# Finding the shear strain between [001] and [100] that gives a target mean nearest-neighbour distance for LaMn2Ge2 (I4/mmm)

The aim is the shear strain between [001] and [100] at which LaMn2Ge2 (I4/mmm) has a mean nearest-neighbour distance of 2.578 Å (tolerance 0.001 Å). Runs were done with PET-OMat-S in UPET. The setting can only take the values 0, +1.12, +2.25 and +3.38 %.

The initial calculation at +1.12 % gives 2.585 Å. That is too high, and one run does not show which direction helps, so I ran 0 % as well: 2.592 Å. The last two runs, joined by a straight line, reach the target at roughly +2.2 %. At +2.25 %, the nearest possible setting, the result is 2.579 Å. The target was 2.578 Å, and this result is within the tolerance, which ends the search.